Among 15 crystals that contain magnesium, we look for a mean nearest-neighbour distance of 2.70 Å, give or take 0.04 Å. The candidates are calculated one after another using PBE in VASP 6.6.1.

The candidates and their mean atomic mass, which is known in advance, are as follows.

| candidate | mean atomic mass (u) |
|---|---|
| MgZn3Cu2O6 (R3) | 37.0 |
| Mg8TeSe3S4 (P3m1) | 42.9 |
| Mg4SiGe2SnN8 (P1) | 31.3 |
| Mg3Zn2Cd3Se3S5 (Cm) | 58.6 |
| MgCdCu2O4 (Pm) | 41.0 |
| Mg2Zn (I4/mmm) | 38.0 |
| MgAlAg2 (Heusler) | 66.8 |
| MgTaO3 (cubic perovskite) | 50.7 |
| MgZn (P6_3/mmc) | 44.8 |
| Mg3Pd5 (Pbam) | 75.6 |
| MgZrCu2O4 (P-6m2) | 38.3 |
| Mg2ZrSnO6 (P4/mmm) | 35.5 |
| YMgTl (P-62m) | 105.9 |
| MgCd3SeS3 (P3m1) | 67.1 |
| MgHfZnSiO6 (R3) | 39.2 |

Among crystals that contain magnesium, a higher mean atomic mass has mostly gone with a larger mean nearest-neighbour distance in earlier results, which helps us decide what to try.

1. The first candidate is MgCdCu2O4, with a mean nearest-neighbour distance of 2.00 Å.
2. Since the result is below the target, we pick a crystal with a higher mean atomic mass, namely Mg3Pd5 (75.6 u). It gives 2.68 Å.

This crystal is the one we were looking for, and the search stops here.